# Finding the strain along a shortest lattice vector under uniaxial stress that gives Al2GaIn3Te2Se4 (single layer) its wanted minimum direct gap

The task: find the strain along a shortest lattice vector under uniaxial stress that gives Al2GaIn3Te2Se4 (single layer) a minimum direct gap of 1.553 eV, within 0.007 eV. We use PBEsol in VASP. Only the settings 0, +0.75, +1.5 and +3 % are available for a run, and the search stays within them.

Starting at 0 %, we find 1.480 eV. The search starts at the end of the available range, but the value there is too low. As a result, every remaining candidate lies on one side, and +1.5 % comes next. It yields 1.551 eV. This lies within the tolerance, so the search stops after two runs.